Which of 8 crystals of space group P4mm that contain antimony has an elastic constant C33 of 133 GPa, within 3 GPa? To find out, I calculated the elastic constant C33 for one candidate at a time. I used MACE-MPA-0 in MACE 0.3.16.

Earlier calculations provide the formation energy of all candidates. These values are listed below.

\begin{tabular}{lr}
\hline
candidate & formation energy (eV/atom) \\
\hline
NaLiFe2Sb2 & -0.12 \\
FeCu3Sb2 & 0.12 \\
Ni3Ag3Sb2 & 0.04 \\
CeTi2Si2Sb & -0.43 \\
CeTi2Ge2Sb & -0.44 \\
Mn2Cu2SbAs & 0.04 \\
K2Ca2SbAs & -0.83 \\
CeTi2Sn2Sb & -0.27 \\
\hline
\end{tabular}

We use a trend to guide the search. For crystals of space group P4mm that contain antimony, earlier results link a higher formation energy to a higher elastic constant C33 in most cases.

For the first run, I chose K2Ca2SbAs. Its calculated elastic constant C33 is 39 GPa. The last result is below the target. So I looked for a higher formation energy. Ni3Ag3Sb2 has a formation energy of 0.04 eV/atom and gives 117 GPa. The result falls short of the target. The next crystal needs a higher formation energy. FeCu3Sb2 fits this with 0.12 eV/atom. Its result is 134 GPa. The target of 133 GPa is met within the tolerance. The search over crystals took three runs.